Using LDA in VASP 6.6.1, candidates from 10 crystals that contain lead are calculated in turn to find a minimum direct gap of 1.5 eV, within 0.1 eV. Geometries come from an earlier relaxation with PBEsol.

The mean atomic mass is already known for every candidate and is listed below.

| candidate | structure | mean atomic mass (u) |
|---|---|---|
| PbZrO3 | Amm2 | 69 |
| Na2PbO2 | P2_12_12_1 | 57 |
| Pb2TeS | R-3m | 144 |
| NbCoPb | half-Heusler | 120 |
| CaPbS2 | R-3m | 78 |
| ZrHfPb2O6 | P4/mmm | 78 |
| ZrTiPb2O6 | Pmm2 | 65 |
| Mg2ZnPbTe4 | Cm | 104 |
| Ba3Pb2O7 | I4/mmm | 78 |
| ZrTiPb2O6 | P4mm | 65 |

For crystals that contain lead, earlier calculations found a smaller minimum direct gap mostly where the mean atomic mass is higher. The next candidate is picked on that basis.

First candidate: Na2PbO2, with a minimum direct gap of 2.3 eV. The value lies above the target. A higher mean atomic mass is called for, and ZrHfPb2O6, at 78 u, gives 2.3 eV. That is too high, so the next candidate should have a higher mean atomic mass: Mg2ZnPbTe4, with 104 u, which gives 1.5 eV. The search ends here, with this crystal as the answer.